**Choosing the share of Sb replaced by As that gives AlSb (wurtzite) a wanted lattice parameter a**

At which share of Sb replaced by As does the lattice parameter a of AlSb (wurtzite) come to 4.01 Å, within 0.02 Å? This is answered with calculations in VASP, using PBEsol. We can run calculations at the following settings only: 0, 16.7, 66.7, 83.3 and 100 %.

We begin with a run at 83.3 %. This gives 4.06 Å. The result is above the target. A single run gives no direction. So a second run follows at 100 %, and it gives 4.01 Å. The result lies within the tolerance. The search took two runs in total.